Among 11 crystals that contain scandium, the search looks for an effective hole mass of 1.89 mₑ, allowing 0.06 mₑ. Each candidate is calculated separately with PBE in VASP 6.6.1. Earlier calculations give the band gap of each candidate:

```
candidate    structure  band gap (eV)
Sc2Al3InN6        C2/m            2.0
LaScB2O6           R-3            4.6
YScAl2In4N8       Fmm2            0.5
ScAlIn2N4           Pm            1.2
Sc2AlGaN4          P-1            1.0
Sc4AlInN6           Cm            0.8
YScAlBiO6           R3            2.6
Sc4Al3N7          C2/m            0.6
Sc2AlInN4         C2/m            1.6
Sc6GaInN8         Fmm2            1.3
LaScO3            C2/m            3.7
```

Previous results on crystals that contain scandium indicate that the effective hole mass is mostly larger when the band gap is larger. This trend directs the search.

Run 1: Sc2AlGaN4, with an effective hole mass of 0.40 mₑ.

This is too low, so the next candidate has a larger band gap: LaScO3, with 3.7 eV. It gives 1.87 mₑ.

The crystal meets the criterion, so no further candidate is needed. Total: two runs.